Finding a target volume per atom among crystals of space group R-3m that contain oxygen

Which of these 12 crystals of space group R-3m that contain oxygen reaches a volume per atom of 11.5 Å³, to within 0.2 Å³? Candidates were calculated one by one, MACE-MPA-0+D3(BJ) in MACE.

The table lists the candidates and their mean atomic mass, which is known in advance.

| candidate | mean atomic mass (u) |
|---|---|
| InCuO2 | 53 |
| Pb4BiSb3O14 | 74 |
| AlCuO2 | 31 |
| CoAgO2 | 50 |
| Zn2GaIn3O8 | 48 |
| GaCuO2 | 41 |
| Ca3P2O8 | 24 |
| Cs2CdSeSO6 | 53 |
| Ca3As2O8 | 31 |
| Mg3ZnO4 | 25 |
| Mg3Zn2O5 | 28 |
| Zr4BiSb3O14 | 53 |

In crystals of space group R-3m that contain oxygen, the mean atomic mass and volume per atom have mostly moved together in earlier results: a higher mean atomic mass, a larger volume per atom. That is used to pick the next candidate.

The first run, for Ca3As2O8, gives 12.8 Å³.

Too high. Moving to a lower mean atomic mass, I ran Ca3P2O8 (mean atomic mass 24 u) and got 11.5 Å³.

That is close enough to 11.5 Å³ to be within the tolerance, so this crystal is the one sought.